### Finding the biaxial strain in the (001) plane that gives Mn3GaN (Pm-3m) a set volume per atom

Target: a volume per atom of 10.82 Å³ for Mn3GaN (Pm-3m), within 0.01 Å³. Calculations with PBE in VASP 6.6.1 search over biaxial strain in the (001) plane. Available settings for runs: 0, +0.5, +1 and +1.5 %, and none in between.

A first calculation at +1.5 % yields 10.98 Å³. The value so far is too high. Since stretching a crystal usually gives it more volume, the next run uses +0.5 %, which gives 10.82 Å³. This is within tolerance of the target, 10.82 Å³, and the search ends after two runs.